The goal is a crystal with a minimum direct gap of 4.68 eV. A deviation of up to 0.20 eV is accepted. There are 12 crystals that contain aluminium to choose from. We calculate them one by one with SCAN in VASP 6.6.1.

The table below gives the known mean atomic mass of each candidate.

| candidate | structure | mean atomic mass (u) |
|---|---|---|
| AlGaInP3 | P3m1 | 50.74 |
| GaAlP2 | P3m1 | 39.66 |
| Al3BSb4 | P-4m2 | 72.35 |
| BaTiAl2O6 | P4/mmm | 33.52 |
| GaAl3N4 | R-3m | 25.84 |
| LaLuAl2O6 | R32 | 46.38 |
| LaAlO3 | P3m1 | 42.78 |
| AlCuO2 | R-3m | 30.63 |
| BaZrAl2O6 | P4/mmm | 37.85 |
| AlN | zinc blende | 20.49 |
| GaAlAs2 | P3m1 | 61.64 |
| LaYAl2O6 | R32 | 37.78 |

The choice follows a trend seen in earlier results for crystals that contain aluminium. Those with a higher mean atomic mass mostly have a smaller minimum direct gap.

1. The first candidate is AlCuO2. Its minimum direct gap comes out at 2.84 eV.
2. This lies below the target. We therefore try AlN, whose mean atomic mass is lower, at 20.49 u. Its result is 4.91 eV.
3. A straight line through the last two results puts the target at a mean atomic mass of about 21.62 u. Of the crystals left, GaAl3N4 comes nearest, with 25.84 u. It gives 4.59 eV.

The crystal matches the target within the tolerance. The search ends.